Which of 13 crystals of space group R-3m has a volume per atom of 17.97 Å³, within 0.60 Å³? We calculate the volume per atom one candidate at a time with r2SCAN in VASP 6.6.1. Below, every candidate appears with its known mean atomic mass.

```
candidate   mean atomic mass (u)
In2Se3                     93.31
NaInSe2                    73.94
Al3Ni2                     39.67
LiInS2                     46.47
Ni3Pb2Se2                 106.92
TiNbAl2Ru4                 74.88
MgZnTe2                    86.22
TiTaC2                     63.21
NaHF2                      15.50
LiMoSe2                    65.21
LaAgO2                     69.69
Rb2PbSeSO6                 53.20
Hf2Ti3C5                   56.06
```

Guiding the search is a trend seen earlier in crystals of space group R-3m, whose members with a higher mean atomic mass mostly show a larger volume per atom. The first candidate is LaAgO2, with a volume per atom of 19.38 Å³. Above target, so we choose a lower mean atomic mass. TiTaC2 (63.21 u) gives 10.68 Å³. A straight line through the last two results puts the target at a mean atomic mass of about 68.64 u. Of the candidates left, LiMoSe2 comes nearest with 65.21 u, and it gives 17.89 Å³. That matches the target of 17.97 Å³, and the search among crystals stops here.